**The ionisation energy of films with (11-20) faces and the search for a set value**

The search covers 11 films with (11-20) faces. Target: an ionisation energy of 4.583 eV, within 0.090 eV. Each run is one PBE calculation in SIESTA 5.4.2 for one candidate. The atomic positions and cells were first relaxed with PBEsol.

From earlier calculations, the band gap of each candidate is known:

| candidate | crystal structure | film | band gap (eV) |
|---|---|---|---|
| LaAlH6(11-20) | R-3m | 12.9 Å | 2.27 |
| GaInBi2(11-20) | P3m1 | 4.6 Å | 1.16 |
| In2AsP(11-20) | R3m | 8.5 Å | 1.25 |
| SiC(11-20) | wurtzite | 12.3 Å, H-capped | 2.68 |
| Sc2O3(11-20) | P-3m1 | 10.1 Å | 3.17 |
| AlInO3(11-20) | R3c | 10.3 Å | 1.88 |
| ZnS(11-20) | P6_3mc | 5.7 Å | 3.07 |
| TiSiC2(11-20) | R3m | 6.3 Å | 0.75 |
| InN(11-20) | wurtzite | 7.1 Å | 0.65 |
| GaInSb2(11-20) | P3m1 | 8.9 Å | 1.03 |
| SrIn2P2(11-20) | P6_3/mmc | 4.1 Å | 0.63 |

In films with (11-20) faces, band gap and ionisation energy mostly rise together: a larger band gap goes with a higher ionisation energy. Earlier results show this, and we use it here.

We calculate ZnS(11-20) first. It gives 6.197 eV. Too high. We move to a smaller band gap and pick In2AsP(11-20), whose band gap is 1.25 eV. This gives 4.997 eV. The result is above the target. Next: a crystal with a smaller band gap, namely TiSiC2(11-20) (0.75 eV). Result: 3.935 eV. A straight line through the last two results reaches the target at a band gap near 1.06 eV. The closest candidate still left is GaInSb2(11-20) (1.03 eV), which gives 4.626 eV. This crystal meets the target of 4.583 eV. The search ends after four runs.